**Computational screening of crystals that contain niobium by bulk modulus**

Among 9 crystals that contain niobium, we search for one with a bulk modulus of 303.61 GPa within 6.00 GPa. Candidates are computed one by one using PET-OMat-S in UPET. As a starting point, the table below gives the formation energy of each candidate from earlier calculations.

```
candidate   structure  formation energy (eV/atom)
Ti2TaNbRu4     P4/mmm                     -0.4937
Ta3Nb4N7       I4/mmm                     -0.9838
Ta3NbN4          Imm2                     -1.1869
Nb2Cu          P4/mmm                      0.6382
Nb4C4N             Cm                     -0.2404
Nb2MoSi6         Immm                     -0.4507
TiNbAl2Co4      P-4m2                     -0.2972
Li4LaNbN4        P2/m                     -0.8582
Hf3Nb2N5         R-3m                     -1.4631
```

Guided by earlier results for crystals that contain niobium, in which a higher formation energy mostly accompanies a lower bulk modulus, the search picks candidates accordingly.

We begin with Ta3NbN4, obtaining 336.99 GPa.

A higher formation energy is needed, and Li4LaNbN4 (-0.8582 eV/atom) is calculated next, returning 95.79 GPa.

From a straight line through the two latest points, the target lies near a formation energy of -1.1414 eV/atom. We calculate Ta3Nb4N7, at -0.9838 eV/atom, and obtain 299.77 GPa.

With this, the crystal sought is found after three runs.